The task is to find the strain along [001] under uniaxial stress at which Ni6SiGe (P4/mmm) has a volume per atom of 10.969 Å³, within 0.007 Å³. I use PET-OMat-S in UPET for the calculations. I can only run the calculations at -2, -1, 0, +1 and +2 %, so the answer must be picked from these settings.

I start at 0 % and get 11.030 Å³.

The value so far is too high. Since stretching a crystal usually gives it more volume, I know which side to search on, and I try −2 % next. It gives 10.969 Å³. The result lies within the tolerance, so I am done after two runs.